The question is which of 10 crystals that contain magnesium has a minimum direct gap of 2.7 eV, within 0.1 eV. We calculate the minimum direct gap with LDA in the unnamed plane-wave code, one candidate at a time.

To guide the choice, the table gives the mean atomic mass of every candidate, which we already have.

```
candidate      structure  mean atomic mass (u)
MgZn3Hg2Se6         P31m                  91.3
MgBe2As2           P-3m1                  38.4
MgSe           rock salt                  51.6
MgZnSe2            P-4m2                  61.9
MgZnTe2            P-4m2                  86.2
MgMoN2          P6_3/mmc                  37.1
Mg2HgSeS2             Cm                  65.4
MgSe         zinc blende                  51.6
MgCdS2             I-42d                  50.2
Mg2C3               Pnnm                  16.9
```

For crystals that contain magnesium, previous results suggest that the mean atomic mass and the minimum direct gap tend to move in opposite directions: a higher mean atomic mass mostly means a smaller minimum direct gap. The search makes use of this.

For the first candidate, MgZnTe2, the result is 1.5 eV. That is too low, so the next candidate should have a lower mean atomic mass. We chose MgCdS2, whose mean atomic mass is 50.2 u, and it gives 2.1 eV. The target lies higher, so we went to a crystal with a lower mean atomic mass: MgMoN2, at 37.1 u, which gives 1.9 eV. Here the rule of thumb fails. MgMoN2 moves away from the target, so more than the mean atomic mass matters. Since the value is too low, we picked Mg2C3, which has a lower mean atomic mass of 16.9 u. The result is 2.6 eV. This crystal meets the target within the tolerance, so no further candidates were needed after four runs.